Volume per atom of Cs2TeCl6 (Fm-3m) as a function of strain along [110] under uniaxial stress

We want the strain along [110] under uniaxial stress at which Cs2TeCl6 (Fm-3m) has a volume per atom of 34.45 Å³, with a tolerance of 0.03 Å³. Each run is a PBE calculation in GPAW 26.7.0. The available settings are -2.4, -1.6, -0.8 and 0 %. Values between them cannot be run.

We start at 0 %. The result is 34.66 Å³. At this point the result is too high. It is known that stretching a crystal usually gives it more volume. Applying this, the next setting is −0.8 %, and the run gives 34.53 Å³.

The linear estimate from the last two runs is about −1.29 %. At −1.6 %, the nearest available setting, the result is 34.40 Å³. The search ends without a match. The target of 34.45 Å³ lies between the results for the neighbouring settings −1.6 % and −0.8 %, but neither result is within the tolerance. The closer of the two is −1.6 %, with 34.40 Å³. A straight line between the two results reaches the target at about −1.29 %.